At which biaxial strain in the (001) plane does the volume per atom of TiAl2 (Pmmn) reach 16.060 Å³, within 0.030 Å³? I answer this with PET-OMAD-S calculations in UPET 0.3.1. Only the settings -1.5, -0.75, 0, +0.75 and +1.5 % can be calculated here.

The first run, at 0 %, gives 16.214 Å³. So far the result is too high, and stretching a crystal usually gives it more volume. I therefore tried −0.75 % next and got 16.040 Å³.

It meets the target of 16.060 Å³ within the tolerance, so I made no further runs. Exactly 16.060 Å³ would correspond to about −0.664 %, interpolated between the runs.